The question here is at which biaxial strain in the (010) plane the volume per atom of K2CdAu4S4 (Ibam) reaches 25.300 Å³, within 0.009 Å³. Calculations with PET-MAD-S 1.6 in UPET 0.3.1 are used to answer it. Calculations can be run only at the following settings: 0, +0.5, +1 and +1.5 %.

We start at 0 %, which gives 25.121 Å³. So far the result is too low. It is known that stretching a crystal usually gives it more volume, and this points to +0.5 % as the next setting. That run gives 25.175 Å³. From the last two runs, a linear estimate places the target near +1.66 %. The run at +1.5 %, the nearest available setting, gives 25.301 Å³. With this result inside the tolerance, the search for 25.300 Å³ is complete after three runs.